**Finding the biaxial strain in the (110) plane that gives Rb2S (antifluorite) the wanted minimum direct gap**

At which biaxial strain in the (110) plane does the minimum direct gap of Rb2S (antifluorite) reach 3.31 eV, within 0.01 eV? To answer this, we ran HSE06 calculations in PySCF 2.15.1. For the structures, we relied on a prior relaxation with PBEsol. Runs exist for -1.2, 0, +1.2 and +2.4 % and for no other settings.

The search begins at -1.2 %, with a result of 3.50 eV. An extreme setting was tried first. The value there is too high. Only one direction is left open. Setting 0 % is run next. It yields 3.46 eV. Right direction, too small a step. A run further along, at +1.2 %, comes out at 3.39 eV. A linear estimate from the last two runs points to about +2.6 %. We use +2.4 %, the closest setting available, and get 3.31 eV. That result is within the tolerance, which ends the search.